The aim is to find, among 10 crystals of space group Pmmm, a crystal whose formation energy is -0.146 eV/atom to within 0.030 eV/atom. Candidates are calculated one after another using WC in GPAW 26.7.0.

The mean nearest-neighbour distance of each candidate is known from earlier calculations and is listed below.

| candidate | mean nearest-neighbour distance (Å) |
|---|---|
| Al3InN4 | 2.06 |
| Nb2AlCu | 2.72 |
| AlCuAgPt | 2.64 |
| TaNbW2 | 2.78 |
| Y3InN4 | 2.39 |
| TaCuAgPt | 2.72 |
| TaVW2 | 2.72 |
| TiAlCoMo | 2.57 |
| TiTaW2 | 2.75 |
| TaW2Mo | 2.75 |

Earlier results for crystals of space group Pmmm show that those with a larger mean nearest-neighbour distance mostly also have a higher formation energy. This relation guides the choice of the next candidate.

The first candidate is Y3InN4, with a formation energy of -1.345 eV/atom. Being too low, the last result points to a larger mean nearest-neighbour distance. TaNbW2, with 2.78 Å, is calculated next and gives -0.062 eV/atom. Being too high, the last result points to a smaller mean nearest-neighbour distance. TiTaW2, with 2.75 Å, is calculated next and gives -0.022 eV/atom. The value for TiTaW2 runs counter to the rule of thumb, moving away from the target. Mean nearest-neighbour distance is therefore not the sole guide, and further candidates are considered. Since the value exceeds the target, the next candidate has a smaller mean nearest-neighbour distance. This is Nb2AlCu (2.72 Å), which yields -0.128 eV/atom. This is the crystal that was sought, and the search ends here.